## Searching crystals with the fcc structure for a target longitudinal speed of sound

Which of 9 crystals with the fcc structure has a longitudinal speed of sound of 6.337 km/s, within 0.100 km/s? This is found by calculations with PBE+rVV10L in VASP 6.6.1, one candidate at a time. Earlier work provides volume per atom for each candidate, as listed in the following table.

```
candidate  volume per atom (Å³)
Ru                         13.7
Rh                         13.9
Fe                         10.4
Au                         17.7
Ni                         10.7
Co                         10.8
Cu                         11.8
Ag                         17.4
Pt                         15.5
```

The choice is guided by earlier results for crystals with the fcc structure. In these, a larger volume per atom mostly went with a lower longitudinal speed of sound.

A first calculation is made for Cu. It gives 4.946 km/s.

The value is too low. The next candidate, Fe, has a smaller volume per atom (10.4 Å³). For it, 6.818 km/s is obtained.

From a straight line through the last two results, about 10.8 Å³ is expected for the volume per atom. Co is nearest among those left, with 10.8 Å³. It gives 6.320 km/s.

With this crystal, the search is complete after three runs.